### Adjustment of pressure to obtain a given lattice parameter c in AlB2N3 (C2/m)

For AlB2N3 (C2/m), the pressure is sought at which the lattice parameter c equals 7.961 Å, with a tolerance of 0.008 Å. The values are obtained from calculations with r2SCAN+rVV10 in VASP. Calculations can be performed only at the following settings: 0, 0.5, 1 and 1.5 GPa.

The starting point is 1 GPa, which gives 8.007 Å. It is known that pressure usually shortens the lattice parameters. As the value at this stage is too high, the search proceeds to 1.5 GPa, which gives 7.958 Å. The result is therefore close enough to the target of 7.961 Å, and the search ends after two runs.